Locating the strain along [110] under uniaxial stress at which TiAl3 (I4/mmm) attains a given Fermi velocity

The aim of this series is to determine at which strain along [110] under uniaxial stress the Fermi velocity of TiAl3 (I4/mmm) reaches 4.71 ×10⁵ m/s, within 0.02 ×10⁵ m/s. Calculations with PBEsol in VASP are used to answer this. The runs are restricted to -2, -1, 0, +1 and +2 %, and no other settings are available.

The initial run was made at 0 % and produced 4.59 ×10⁵ m/s.

As the value is too low and the direction of the dependence is not yet known, a second run followed at -1 %, with the result 4.70 ×10⁵ m/s. The tolerance is met, and the search is accordingly closed.